To determine the biaxial strain in the (001) plane at which InAlN2 (Pmc2_1) attains a density of 5.524 g/cm³, within 0.009 g/cm³, a series of LDA calculations was carried out in CP2K 2026.2. Only the settings 0, +0.8, +1.6 and +2.4 % can be examined, as the runs are restricted to these values.

The value obtained at 0 %, the starting point, is 5.644 g/cm³. It is known that stretching a crystal usually lowers its density. As the result so far was too high, the search continued with +0.8 %, yielding 5.582 g/cm³. A straight line through the last two results reaches the target at about +1.55 %. The nearest available setting is +1.6 %, which gives 5.522 g/cm³. This is close enough to the target of 5.524 g/cm³, and the search ended after three runs.